Among 9 crystals of four elements, we look for one whose refractive index comes to 2.37, with a tolerance of 0.04. We compute the refractive index candidate by candidate, using PBE+D3(BJ) in VASP 6.6.1. Earlier calculations supply the band gap for all candidates, and I list them here.

```
candidate   structure  band gap (eV)
GaSbI3Cl3          P3          1.713
Al2Se2BrCl       Pmm2          1.220
ZrHf3P4I4        P3m1          1.452
Sb2IBrO2         P4mm          1.235
NbAlBr2N2          Pm          1.036
Cs2CaH2Cl2     P4/mmm          3.729
CdHgI2Br2        Pmm2          1.421
MgAl2Se2S2       R-3m          2.316
MgCdH4O4         C2/m          2.445
```

The choice follows a trend from earlier results. In crystals of four elements, the refractive index is mostly lower when the band gap is larger.

We begin the search with Cs2CaH2Cl2. Its refractive index comes out as 1.64. The value falls short of the target. We therefore try MgCdH4O4, which has a smaller band gap of 2.445 eV, and obtain 1.76. This is below the target, so we pick a crystal with a smaller band gap next: ZrHf3P4I4, with a band gap of 1.452 eV. It gives 3.40. We fit a straight line to the last two results and obtain a band gap of about 2.076 eV for the target. The closest remaining candidate, MgAl2Se2S2 with 2.316 eV, gives 2.33. The search stops here, after four runs, because this crystal meets the target closely enough.